The elastic constant C11 of BaSnO3 (cubic perovskite) should come to 336.6 GPa, within 8.0 GPa. The pressure that achieves this is sought with PBE in VASP. At 0, 5, 10 and 20 GPa a run is possible, and at no other setting.

A first calculation at 0 GPa returns 258.5 GPa.

Run one took an extreme setting and fell short. Settings on one side are all that is left. Trying 5 GPa gives 300.6 GPa.

The last two results, joined by a straight line, point to about 9.3 GPa. At 10 GPa, the closest setting, the value is 340.0 GPa.

Here the search ends, since the result is within the tolerance.

For reference, the runs in the order they were carried out:

<table>
<tr><th>pressure (GPa)</th><th>C11 (GPa)</th></tr>
<tr><td>0</td><td>258.5</td></tr>
<tr><td>5</td><td>300.6</td></tr>
<tr><td>10</td><td>340.0</td></tr>
</table>